## Screening crystals that contain magnesium for a given shear modulus

Which of 13 crystals that contain magnesium has a shear modulus of 61 GPa, within 3 GPa? We calculate the shear modulus one candidate at a time with PBEsol in VASP.

Below is the volume per atom of each candidate, as obtained in earlier calculations.

| candidate | structure | volume per atom (Å³) |
|---|---|---|
| MgCdHgSe3 | P3m1 | 27.777 |
| MgZn2Se3 | P3m1 | 23.617 |
| Mg3Zn2O5 | C2/m | 9.503 |
| Mg2Cd2TeS3 | R3m | 25.772 |
| Mg4Te2SeS | Pm | 28.416 |
| K2MgH4 | I4/mmm | 15.257 |
| Mg3GaP | Pm-3m | 22.726 |
| MgCdSe2 | P-6m2 | 25.825 |
| MgAl4CdO8 | F-43m | 10.068 |
| MgTiS3 | R-3 | 18.695 |
| MgGa3InCdO8 | R3m | 11.583 |
| MgHgTe2 | P4/mmm | 26.657 |
| SrMg2Sb2 | P-3m1 | 29.707 |

Earlier results for crystals that contain magnesium show that those with a larger volume per atom mostly have a lower shear modulus. This guides the choice of candidates. The first result, for Mg2Cd2TeS3, is 16 GPa. Since the value is below the target, we turn to K2MgH4, with a smaller volume per atom of 15.257 Å³. It returns 19 GPa. The result falls short of the target. We move to a smaller volume per atom and take Mg3Zn2O5 (9.503 Å³), which yields 99 GPa. A linear estimate from the last two results gives a volume per atom of about 12.236 Å³. The closest remaining candidate is MgGa3InCdO8, at 11.583 Å³, which yields 61 GPa. That meets the target of 61 GPa within the tolerance. The search ends here, after four runs.